At which strain along [100] under uniaxial stress would the band gap of MgZnO2 (P4/mmm) come to 1.841 eV, within 0.008 eV? We answered this with LDA (VWN) runs in FLEUR. Before these calculations, the crystal structures were relaxed with LDA. Runs were possible only at -1, 0, +1 and +2 %.

The first run, at 0 %, gave 1.786 eV. Too low, with no direction known from one run: the next run was at +1 % and gave 1.728 eV. Following a straight line through the previous two runs to about -0.9 %, we ran at the nearest setting, -1 %, and obtained 1.838 eV. The value was within the tolerance, which ended the search.